We search among 9 films that contain oxygen for one with a maximum atomic spin moment of 1.30 μB within 0.10 μB, computing one candidate after the other with PBEsol in SIESTA. Before these calculations, PBE relaxes the crystal structures.

From earlier calculations we already know the density of states near the Fermi level of every candidate. The table collects these values.

```
candidate       crystal structure                     film  DOS within 0.2 eV of the Fermi level (states/eV per atom)
MnO(001)                        –  11 Å, Mn at the surface                                                       0.33
Na2CoRuO4(010)               C2/m                    7.6 Å                                                       0.50
Fe2O3(0001)                  R-3c                    8.9 Å                                                       0.83
NbVO4(100)                  I-4m2                    3.9 Å                                                       0.48
Mn3Ni2O5(001)                   –  11 Å, Ni at the surface                                                       0.78
VO2(100)                 P4_2/mnm                    9.2 Å                                                       0.41
Mn3Co2O5(001)                   –  11 Å, Co at the surface                                                       0.72
TiVO4(100)                  I-4m2                    5.7 Å                                                       0.30
YTiO3(100)                   Pnma                   11.4 Å                                                       0.30
```

To choose candidates, we use a trend from earlier results: among films that contain oxygen, a higher density of states near the Fermi level mostly comes with a larger maximum atomic spin moment.

The search begins with Mn3Ni2O5(001) and obtains 4.21 μB.

Since the value is too high, we choose VO2(100), with a lower density of states near the Fermi level of 0.41 states/eV per atom, and obtain 1.33 μB.

This meets the target 1.30 μB, so this crystal is the one we look for. The search ends after two runs.